### Finding the thickness of a hydrogen-capped film with (110) faces that gives SnC (zinc blende) a chosen minimum direct gap

We want to find the thickness of a hydrogen-capped film with (110) faces at which SnC (zinc blende) has a minimum direct gap of 3.890 eV, give or take 0.100 eV. To do so, we run calculations with GLLB-SC in GPAW. Before these calculations, each structure was relaxed with another method, PBEsol. The calculations can only be carried out at a fixed set of settings, namely 3.6, 5.3, 7.1 and 8.9 Å.

We begin at 7.1 Å, which gives 3.170 eV. Since the result lies below the target and one run says nothing about the trend, a second run follows at 3.6 Å. The result is 4.947 eV.

One of the runs at 3.6 Å and 7.1 Å is above the target and the other below it. A run at 5.3 Å, in between, gives 3.837 eV. The value now falls within the accepted range around the target, so the search is complete after three runs.